### Which of the crystals of space group R-3m has the basal-plane Drude plasma energy we want

Our task is to find, among 13 crystals of space group R-3m, a crystal with a basal-plane Drude plasma energy of 3.882 eV, within 0.200 eV. Each candidate gets its own PBEsol calculation in VASP 6.6.1.

Here is the Fermi velocity for each candidate, taken from earlier calculations.

\begin{tabular}{lr}
\hline
candidate & mean Fermi velocity (×10⁵ m/s) \\
\hline
Sr2N & 4.587 \\
V2AlC & 2.500 \\
Ti2AlC & 3.985 \\
In2AsP & 7.142 \\
FeCo & 2.705 \\
InTl & 11.993 \\
Ca2N & 4.570 \\
InPb & 11.924 \\
TiNbGe2 & 3.461 \\
Ba2N & 2.785 \\
NbAlC2 & 6.800 \\
Ti2GaC & 4.260 \\
ZrHfC2 & 5.757 \\
\hline
\end{tabular}

If we look at earlier results for crystals of space group R-3m, a higher Fermi velocity mostly comes with a higher basal-plane Drude plasma energy. We choose the next candidate with that in mind.

1. First up is Ti2GaC. It comes out at 4.415 eV.
2. Too high. We move to a lower Fermi velocity and take TiNbGe2, whose Fermi velocity is 3.461 ×10⁵ m/s. It gives 3.966 eV.

This crystal fits 3.882 eV, and the search ends here after two runs.